This section looks at the strain normal to the plane of LiAl (Fd-3m). We look for the biaxial strain in the (111) plane where it equals −0.19 %, within 0.04 %. All runs use PBE in GPAW. Only the following settings are possible for the runs: -2, -1, +1 and +2 %.

The first run is at −2 %. It gives 0.44 %. The result was too high, so the setting had to change. From physics, a crystal that is stretched in a plane usually gets thinner across it. This points to +1 %, which gave −0.20 %.

This is within the tolerance of the target, so the search ends. An interpolation between the runs puts the exact value of −0.19 % at about +0.95 %.